### Which of the crystals of three elements reaches the wanted effective hole mass

This search goes through 10 crystals of three elements until one reaches an effective hole mass of 0.345 mₑ within 0.070 mₑ. Calculations use PBE in VASP, one candidate at a time.

The band gap of each candidate is known from earlier calculations:

| candidate | band gap (eV) |
|---|---|
| Li4BrCl3 (Cmmm) | 5.424 |
| ZrHf3O8 (Immm) | 3.722 |
| MoPb2O5 (C2/m) | 2.966 |
| Ta2Cd2O7 (Fd-3m) | 2.023 |
| AlGa4N5 (R3m) | 1.867 |
| NbCu3S4 (P-43m) | 1.669 |
| LuY3O6 (Cm) | 4.234 |
| YAlN2 (P4/mmm) | 0.303 |
| CdPb2Se3 (P-3m1) | 0.541 |
| Al6As5P (P31m) | 1.767 |

Among crystals of three elements, a larger band gap has mostly gone with a larger effective hole mass in earlier results. The search uses this to pick candidates.

1. Starting with ZrHf3O8, we obtain an effective hole mass of 2.012 mₑ.
2. Too high. The next candidate, YAlN2, has a smaller band gap of 0.303 eV and gives 0.176 mₑ.
3. Joining the last two results by a straight line gives a band gap of about 0.618 eV. CdPb2Se3, with 0.541 eV, is nearest among those left and yields 0.381 mₑ.

It is the crystal that was looked for, found after three runs.